The density of Ca2GeO4 (I4/mmm) as a function of pressure: locating the target

This part of the work searches over pressure for Ca2GeO4 (I4/mmm) until its density matches 4.581 g/cm³ to within 0.020 g/cm³, using PBEsol calculations in the unnamed plane-wave code. For now, the set of settings we can run is limited to 0, 5, 10 and 15 GPa.

First up is the run at 0 GPa, which gives 4.428 g/cm³. So far the result is too low. Since pressure raises the density, we moved to 10 GPa next, and that gave 4.698 g/cm³. Following a straight line through the last two runs, the target should be near 5.7 GPa. At 5 GPa, the nearest setting available, we get 4.570 g/cm³. With 4.570 g/cm³ at 5 GPa, the target of 4.581 g/cm³ is met, and we stop there after three runs.